For MgAl2O4 (spinel), we seek the strain along [111] under uniaxial stress at which the band gap comes to 8.53 eV within 0.01 eV, using RS-DDH calculations in the unnamed plane-wave code. All structures were first relaxed with r2SCAN and then used for these calculations. Calculations are available only at -1.2, 0, +1.2 and +2.4 %, so the answer must be chosen from these settings.

At −1.2 %, the starting point, the result is 8.80 eV. A value above the target at the extreme first setting leaves only the settings on one side. Of these, 0 % comes next and yields 8.79 eV.

Still short of the target, the search continues in the same direction at +2.4 %, which yields 8.53 eV. This agrees with the target of 8.53 eV within the tolerance, so the search ends after three runs.